The question here concerns Ba2ZrSnO6 (P4/mmm): for what strain along [001] under uniaxial stress is its effective hole mass equal to 1.188 mₑ, within 0.006 mₑ? I address it with PBE, as implemented in GPAW. I did not relax the structures with the method used for the properties but beforehand, with PBEsol. The available data are limited to the settings -3, -2, -1 and 0 %.

The first run, at 0 %, gives 1.243 mₑ. I began at one end of the range of settings, and the result there was too high. All remaining candidates lie on the opposite side, so the second run uses -1 %. It gives 1.188 mₑ. The result falls within the tolerance, and two runs were enough to reach it.